**Biaxial strain in the (001) plane and the volume per atom of BaSc2ZrS4 (C2/m)**

At which biaxial strain in the (001) plane does the volume per atom of BaSc2ZrS4 (C2/m) reach 22.44 Å³, within 0.03 Å³? We answer this with PBE calculations in VASP. Runs are restricted to -0.75, 0, +0.75 and +1.5 %, and no other settings can be requested.

We start at +1.5 % and obtain 22.78 Å³. The value so far is too high. Since stretching a crystal usually gives it more volume, the next setting is 0 %, which gives 22.44 Å³. With 22.44 Å³ at 0 %, the target of 22.44 Å³ is reached after two runs.